The question is which of 11 crystals that contain oxygen reaches a minimum direct gap of 3.095 eV, to within 0.100 eV. Each candidate is calculated separately with PBE+D3, using ABINIT. All structures had first been relaxed with PBE. The properties were then calculated with another method.

Below, the candidates are listed together with their mean atomic mass, which is known beforehand.

```
candidate             mean atomic mass (u)
AlGa3O6 (Cm)                         33.21
SiGe3N4O2 (P1)                       33.40
AlGaIn2O6 (P-6m2)                    42.23
ZnAl2O4 (spinel)                     26.19
SiGeO4 (P-3m1)                       27.45
CeTeO (half-Heusler)                 94.57
NaHO (Cmcm)                          13.33
GaAgO2 (P6_3/mmc)                    52.40
CeSO (half-Heusler)                  62.73
CsAu3O2 (P-3m1)                     125.97
SiO2 (P3_121)                        20.03
```

To decide which candidate to try, we use what is known about crystals that contain oxygen. Earlier results show that those with a higher mean atomic mass mostly have a smaller minimum direct gap.

We start with GaAgO2, which gives 1.637 eV.

The value is short of the target, so a crystal with a lower mean atomic mass comes next. For SiO2, with 20.03 u, the result is 5.947 eV.

Linear estimate from the last two results: mean atomic mass about 41.45 u. The nearest remaining candidate, AlGaIn2O6 at 42.23 u, gives 1.943 eV.

From the last two results, a straight line points to a mean atomic mass near 35.84 u. SiGe3N4O2 is nearest among those left, with 33.40 u, and gives 3.108 eV.

This matches the target of 3.095 eV within the tolerance, so this crystal is the one we are looking for.